At which strain along [001] under uniaxial stress does the transverse strain of Zn5Te3Se2 (I-4m2) reach -0.493 %, within 0.100 %? We answer this with PBE calculations in VASP 6.6.1. Keep in mind that runs exist for -3, -1.5, +1.5 and +3 % only.

Starting at +3 %, we obtain -1.012 %.

At this point the result is too low, and a crystal that is stretched in one direction usually shrinks across it. The search therefore continues with +1.5 %, which yields -0.504 %. That is close enough to the target of -0.493 %, and we stop after two runs.